Which biaxial strain in the (0001) plane gives the wanted mean nearest-neighbour distance for Cd2PI (R3m)

Target: a mean nearest-neighbour distance of 2.5910 Å for Cd2PI (R3m), within 0.0010 Å. I vary the biaxial strain in the (0001) plane and calculate with PBEsol, using GPAW 26.7.0. Only -1.5, -0.75, 0, +0.75 and +1.5 % can be computed, so I stay with those.

The first run, at 0 %, gives 2.5850 Å. I need to correct a value that is too low. Given that stretching a crystal usually moves its atoms apart, the setting to try is +1.5 %. It yields 2.5979 Å. A linear estimate gives about +0.70 %. I take +0.75 %, the nearest setting, and get 2.5915 Å. This is close enough to 2.5910 Å. The search ends after three runs.

The runs described above, in the order they were made:

| strain (%) | mean nearest-neighbour distance (Å) |
|---|---|
| 0 | 2.5850 |
| 1.5 | 2.5979 |
| 0.75 | 2.5915 |